**Searching for a wanted minimum direct gap across crystals that contain zinc**

Which of these 15 crystals that contain zinc has a minimum direct gap of 2.4 eV, to within 0.2 eV? To find out, we calculate the minimum direct gap for one candidate at a time, using r2SCAN in VASP 6.6.1. Earlier calculations give us the formation energy of every candidate. These values are collected in the following table.

```
candidate       structure  formation energy (eV/atom)
Zn4TeSe3             P3m1                      −0.750
Mg3ZnO4             P-6m2                      −2.634
ZnCu2SnSe3S            P1                      −0.502
Zn2Pb3Se2S3            Cm                      −0.672
ZnO           zinc blende                      −1.652
ZnCdCu4Sn2S8           C2                      −0.552
ZnSiN2             Pna2_1                      −1.005
Mg3Zn2CdTe6          P31m                      −0.799
ZnHg2PbTe4            R3m                      −0.273
MgZn3O4                Cm                      −1.981
MgZnCd2Se4             Cm                      −0.938
Zn2GeO4             I-42d                      −1.762
Zn2Al3GaO8           R-3m                      −2.717
KZn4As3            P4/mmm                      −0.385
Sr3ZnO4              Cmmm                      −2.490
```

Earlier results for crystals that contain zinc show that those with a higher formation energy mostly have a smaller minimum direct gap. We can use this to guide our choice among the candidates. The first candidate is ZnHg2PbTe4. Its minimum direct gap comes out as 0.5 eV. Too low. So the next pick has a lower formation energy. ZnO, with −1.652 eV/atom, gives 1.1 eV. Since the value is too low, a crystal with a lower formation energy is chosen next. This is Mg3ZnO4, with −2.634 eV/atom, and it gives 3.3 eV. A straight line through the last two results puts the target at a formation energy of about −2.232 eV/atom. Of the candidates left, MgZn3O4 comes nearest, with −1.981 eV/atom, and it gives 1.8 eV. The last two results define a straight line, and that line meets the target at a formation energy of about −2.242 eV/atom. Of the remaining candidates, Sr3ZnO4, with −2.490 eV/atom, is the best match. It gives 2.5 eV. Because this result is within the tolerance, this crystal is the one we were looking for.